It was to be found at which biaxial strain in the (0001) plane the mean nearest-neighbour distance of Si9GeC2 (P3m1) comes to 2.2324 Å, within 0.0010 Å. For this, calculations were run with GFN1-xTB in tblite. The settings at which runs are possible are limited to 0, +0.75, +1.5 and +2.25 %.

A first run was made at 0 % and gave 2.2128 Å.

It is known that stretching a crystal usually moves its atoms apart. With the current value too low, the search was therefore moved to +1.5 %, where 2.2256 Å was found.

A linear estimate from the last two runs puts the target at about +2.30 %, so the nearest setting available, +2.25 %, was used next. It gave 2.2322 Å.

The target of 2.2324 Å is met within the tolerance, so no further runs were needed.